The question to be answered is at which strain along [010] under uniaxial stress the density of TaNb2P3 (Cm) reaches 8.54 g/cm³, within 0.01 g/cm³. It is answered by calculations with MACE-MPA-0+D3(BJ) in MACE. Calculations can be carried out at the following settings only: -4.5, -3, -1.5 and 0 %.

A first run is made at 0 %, and a value of 8.45 g/cm³ is obtained. The next setting is fixed by the observation that stretching a crystal usually lowers its density. As the present value is too low, the run is made at -3 %. It gives 8.54 g/cm³. The required value, 8.54 g/cm³, is reproduced within the tolerance, and the search is concluded.